The lattice parameter a of NiCuRu (Imm2) should come to 2.484 Å, give or take 0.001 Å. We vary the pressure and compute the lattice parameter a with SCAN in VASP. We can only run the calculations at 0, 2.5, 5, 7.5 and 10 GPa.

The first run, at 2.5 GPa, gives 2.491 Å. Because pressure usually shortens the lattice parameters, a result that is too high calls for a move toward 7.5 GPa. That run gives 2.477 Å.

A linear estimate from the last two runs points to about 5.0 GPa. We run the nearest setting, 5 GPa, and get 2.484 Å. That is close enough to 2.484 Å. The search stops after three runs.